At what strain along [0001] under uniaxial stress is the volume per atom of Ni3Sn2S2 (R-3m) equal to 15.745 Å³, within 0.010 Å³? PBEsol calculations in the unnamed plane-wave code give the answer. Runs are possible only at the following settings: -2.4, -1.2, 0, +1.2 and +2.4 %.

First run: 0 %, result 15.806 Å³.

-1.2 % comes next, because stretching a crystal usually gives it more volume and the value so far is too high. It gives 15.751 Å³. This is within the tolerance of the target, so the search ends.